Goal: a transverse speed of sound of 3.338 km/s for YS (rock salt), within 0.030 km/s, by choice of share of S replaced by P. The runs are done with PET-OMAD-S in UPET. Only the settings 0, 25, 50, 75 and 100 % are available for runs.

We start at 100 % and obtain 3.561 km/s. The first result, taken at an end of the range, was too high. This leaves only one direction open. Running with 75 % gives 3.554 km/s. The direction was right, the step too short. Going further to 50 % gives 3.342 km/s. This meets the target of 3.338 km/s within the tolerance, and the search stops.